Tuning the mean nearest-neighbour distance of ReMoS4 (P2_1/m) through the pressure

Question: at which pressure does the mean nearest-neighbour distance of ReMoS4 (P2_1/m) reach 2.3632 Å, within 0.0009 Å? Calculations with r2SCAN+D3(BJ) in VASP answer it. Settings are limited to 0, 2, 4 and 8 GPa.

At 0 GPa, the first run gives 2.3815 Å. Pressure usually brings the atoms closer together. With the current value too high, the next setting is 2 GPa, which yields 2.3765 Å.

The linear estimate from the last two runs is about 7.3 GPa, so the next run is at 8 GPa, the nearest setting: 2.3629 Å. With this result inside the tolerance, the search is complete.